In this exercise, the density of 9 crystals that contain silicon is calculated one candidate at a time, using PBE in the unnamed code, until one comes within 0.10 g/cm³ of 5.54 g/cm³.

The table below lists the mean atomic mass of each candidate, which is already known.

```
candidate	structure	mean atomic mass (u)
SiGe3	Im-3m	61.5
TlSi2	R3m	86.9
Si7N8O2	P1	20.0
TiSi	Cmmm	38.0
Si2O	Imma	24.1
NaMg2Si2	P4/mmm	25.6
VSi2	Cmcm	35.7
In2SiH2	I4/mmm	51.9
Si4Cl	P6/mmm	29.6
```

Among crystals that contain silicon, a higher mean atomic mass has mostly gone with a higher density in earlier results. This helps us decide which candidate to try. Our first candidate, TiSi, gives 4.31 g/cm³. The value lies below the target, and the next choice is therefore In2SiH2, with a higher mean atomic mass of 51.9 u. Its result is 5.11 g/cm³. A linear estimate from the last two results suggests a mean atomic mass of about 59.4 u. Among those left, SiGe3 (Im-3m) is nearest, with 61.5 u. Its result is 5.42 g/cm³. The result is below the target, so we move to a crystal with a higher mean atomic mass. We choose TlSi2 (86.9 u), which gives 5.88 g/cm³. Over four runs, no crystal matched. Taking the results and the search rule together, the mean atomic mass of the crystal sought ought to lie between 61.5 u and 86.9 u. No candidate left untried has a value in that range, so the search ends here. The best result was 5.42 g/cm³, for SiGe3 (Im-3m).